Among 10 crystals that contain tin, the aim was to find one with a longitudinal speed of sound of 6.5 km/s within 0.1 km/s. The longitudinal speed of sound was calculated for one candidate at a time with MACE-MPA-0 in MACE 0.3.16. The table below lists the mean atomic mass, known in advance for each candidate.

```
candidate,structure,mean atomic mass (u)
Ni2SnBi,P-6m2,111.3
SnO2,rutile,50.2
Si2GeSn3O12,P2,37.6
InCuSn2O6,R3,51.2
Si2Ge3Sn,Imm2,65.5
Co3Ni4Sn4,P3m1,80.6
Si11Sn,Cm,35.6
SiGeSn2O8,C2/m,38.8
Ni2Pd4Ge2Sn,Pm,89.7
Ge5Sn4Pb,R3m,104.5
```

Among crystals that contain tin, earlier results showed that the longitudinal speed of sound was mostly lower where the mean atomic mass was higher, and candidates were chosen accordingly.

Starting with Ni2Pd4Ge2Sn, we obtained 4.4 km/s. Since the value fell short of the target, the next candidate had a lower mean atomic mass. This was SnO2 (50.2 u), which gave 6.6 km/s. This crystal was therefore the one sought, and the search ended.